Finding the biaxial strain in the (010) plane at which Ti3N2O3 (Cm) attains a chosen volume per atom

I sought the biaxial strain in the (010) plane at which the volume per atom of Ti3N2O3 (Cm) reaches 11.551 Å³ within 0.010 Å³, using PBE calculations in VASP. Calculations can be carried out only at the following settings: -1, -0.5, 0, +0.5 and +1 %.

The first run, at 0 %, gave 11.621 Å³. The value obtained so far was too high. Since stretching a crystal usually gives it more volume, I chose -1 % as the next setting, which gave 11.482 Å³. The last two runs, joined by a straight line, point to about -0.50 %. At -0.5 %, the closest available setting, I obtained 11.552 Å³. This lies within the tolerance around the target of 11.551 Å³, so I ended the search after three runs.